A value of the thickness of a film with (100) faces is looked for at which the minimum direct gap of GaAlP2 (P-4m2) lies within 0.03 eV of 1.30 eV. The calculations are done in CP2K 2026.2 with LDA. The choice of settings is limited, since a run can be set up only at 5.8, 9.6, 13.4 and 17.3 Å.

The search is started at 17.3 Å, where 1.45 eV is obtained. The search was started at an extreme setting, and the result came out too high. Only one direction is left open. With 9.6 Å, the next run yields 1.24 eV.

The results at 9.6 Å and 17.3 Å lie on either side of the target. The next run is therefore made at 13.4 Å, which lies between them, and 1.31 eV is obtained. The target is therefore met within the tolerance, and the search ends here after three runs.